Take WMoSe2S2 (P3m1). We change its biaxial strain in the (0001) plane until the band gap is 0.662 eV, within 0.010 eV. The calculations are LDA, done in SIESTA. The catch is that runs exist for -4.5, -3, -1.5 and 0 % and for nothing in between.

Start with 0 %. The value comes out at 0.608 eV.

At the extreme setting used first, the computed value is too low. The remaining settings lie on a single side, and −1.5 % is taken next. It gives 0.644 eV.

The value improved but has not reached the target. So we continue to −4.5 %, which gives 0.764 eV.

The runs at −4.5 % and −1.5 % enclose the target. So −3 %, lying between them, comes next. It gives 0.695 eV.

Look at −3 % and −1.5 %, which sit next to each other. The target 0.662 eV falls between their results. But neither one is close enough. Of the two, −1.5 % comes closest, at 0.644 eV. Drawing a line between them, we would hit the target near −2.0 %.